# Band gap of AuBr (P4_2/ncm) as a function of number of layers

Question: at which number of layers does the band gap of AuBr (P4_2/ncm) reach 1.812 eV, within 0.030 eV? The answer is obtained from PBE+D3(BJ) calculations in GPAW. Calculations are available only at 1, 2, 3 and 5 layers.

The search begins at 1 layer with a result of 2.159 eV.

The value from the first run, taken at the outermost setting, was too high. This left one side of the range open, and 2 layers was tried next, with the result 1.825 eV.

This satisfies the tolerance for the target value 1.812 eV, and the search ends after two runs.